Which value of the pressure brings AlGaIn2S6 (P-6m2) to the wanted minimum direct gap

The question was what pressure brings the minimum direct gap of AlGaIn2S6 (P-6m2) to 0.46 eV, give or take 0.03 eV. I searched for the answer with PBEsol in SIESTA 5.4.2. Of all the settings, only 0, 1, 2 and 4 GPa are open to me for runs.

Starting at 0 GPa, I got a value of 0.24 eV. The value from my first run was too low, and that run had used the last setting available in that direction. That left one side only, so I tried 1 GPa and got 0.31 eV. The last two runs, joined by a straight line, point to about 3.1 GPa. I went with 4 GPa, the closest I could do, which gave 0.51 eV. Since the runs at 1 GPa and 4 GPa bracket the target, I went to 2 GPa in between and got 0.38 eV. I could not find a setting within the tolerance. The target, 0.46 eV, lies between what I got for 2 GPa and for 4 GPa, which are next to each other in the list. 4 GPa is closer, with 0.51 eV, and linear interpolation suggests the target would be reached near 3.2 GPa.